The biaxial strain in the (001) plane at which ZnCdTe2 (P-4m2) has the wanted mean nearest-neighbour distance

I looked for the biaxial strain in the (001) plane at which the mean nearest-neighbour distance of ZnCdTe2 (P-4m2) hits 2.701 Å (tolerance 0.001 Å), using PW91 in GPAW 26.7.0. Runs are only available at -3, -2, -1 and 0 %.

Starting at −1 %: 2.718 Å. Stretching a crystal usually moves its atoms apart. With the current value too high, that points to −2 %, and the run there gives 2.709 Å. A linear estimate from the last two runs points to about −2.9 %, so I ran the nearest setting, −3 %: 2.701 Å. That is close enough, so the search stops after three runs.